This example shows how to search for the pressure that brings the lattice parameter a of CaOsSeO2 (P4/mmm) to 3.881 Å, within 0.002 Å. Each run is a PBE calculation in VASP 6.6.1. Runs are possible at 0, 3, 6, 9 and 12 GPa, and at no other settings in between or beyond these.

We begin at 0 GPa, which gives 3.897 Å. At the moment the value is too high. It helps to recall that pressure usually shortens the lattice parameters. Following this, we choose 6 GPa, and the result is 3.867 Å. A linear estimate from the last two runs points to about 3.2 GPa. The nearest setting we can use is 3 GPa, and it gives 3.880 Å. The result is close enough to the target value of 3.881 Å, so no further runs are needed.